# Search over share of Si replaced by Ga for a target distance to the site's neighbours in Si5Ge2C3 (Cm)

This search looks for the share of Si replaced by Ga that brings the distance to the site's neighbours of Si5Ge2C3 (Cm) to 1.950 Å within 0.006 Å. All runs use PET-MAD-S 1.6 in UPET. Runs are possible at 0, 6.67, 10 and 20 % only, so the answer has to be one of these settings.

At 0 %, the first run yields 1.868 Å. With the first setting already at the limit of the range and its result too low, every remaining candidate lies on one side. Next in line is 6.67 %, with a result of 1.954 Å. This is within the tolerance, and the search ends after two runs. Exactly 1.950 Å would, by interpolation between the runs, correspond to about 6.36 %.